Here we search for the biaxial strain in the (010) plane that brings the mean nearest-neighbour distance of WMo (Ama2) to 2.5828 Å within 0.0004 Å, using PBEsol in VASP. Our choice is restricted to -0.8, 0, +0.8 and +1.6 %, because these are the only settings at which a run can be done.

Our first calculation is at 0 %. It gives 2.5807 Å. At this point the value is too low. Recall that stretching a crystal usually moves its atoms apart. Following this, we move to +0.8 %, which gives 2.5820 Å.

Drawing a straight line through the last two points, we expect the target at about +1.29 %. At +1.6 %, the nearest setting we can use, the result is 2.5829 Å. With this, we are within the tolerance of the target, and no further runs are needed.

Here are the runs from this section once more, in the order in which they were done.

| strain (%) | mean nearest-neighbour distance (Å) |
|---|---|
| 0 | 2.5807 |
| 0.8 | 2.5820 |
| 1.6 | 2.5829 |